For 9 crystals of three elements, LDA calculations in GPAW determine the minimum direct gap one crystal at a time until one matches 0.66 eV within 0.10 eV. The calculations start from structures already relaxed with PBE. Each candidate comes with a known mean atomic mass, listed below.

| candidate | structure | mean atomic mass (u) |
|---|---|---|
| Rb6Br4O | R-3c | 77 |
| Ta3NbO10 | Pmm2 | 57 |
| Ga2HgTe4 | I-4 | 121 |
| HfWO5 | Pmm2 | 63 |
| Al3Ga5N8 | Cm | 34 |
| TiGeO4 | P-42_1m | 31 |
| YTaO4 | C2/c | 56 |
| Ge2TeSe | R-3m | 88 |
| ZrSiO4 | P-3m1 | 31 |

For crystals of three elements, earlier results link a higher mean atomic mass to a smaller minimum direct gap in most cases, and the choice of the next candidate follows this trend.

The first candidate is ZrSiO4, with a minimum direct gap of 3.81 eV.

The result exceeds the target. We pick Ge2TeSe, with a higher mean atomic mass of 88 u, and obtain 0.27 eV.

From a straight line through the last two points, the target lies at a mean atomic mass near 82 u. The nearest remaining crystal, Rb6Br4O at 77 u, returns 1.33 eV.

After three runs, the search stops with no crystal found. The results and the search rule place the mean atomic mass of the wanted crystal between 77 u and 88 u. No untried candidate lies in this interval. The nearest value comes from Ge2TeSe, with 0.27 eV.